We want the biaxial strain in the (0001) plane at which Si3GeO8 (P3) has a minimum direct gap of 4.813 eV, give or take 0.008 eV. To find it we run PBEsol calculations with VASP. Now, runs can be done at -2.4, -1.2, 0, +1.2 and +2.4 %, but not at any other setting.

Our opening run at 0 % yields 4.746 eV. That is too low, and from a single run we can't tell which way to move, so the second run goes at -1.2 %. It gives 4.788 eV.

The linear estimate from the last two runs is about -1.9 %. We take -2.4 %, as close as we can get, which gives 4.816 eV. This lands close enough to 4.813 eV, so we are done after three runs.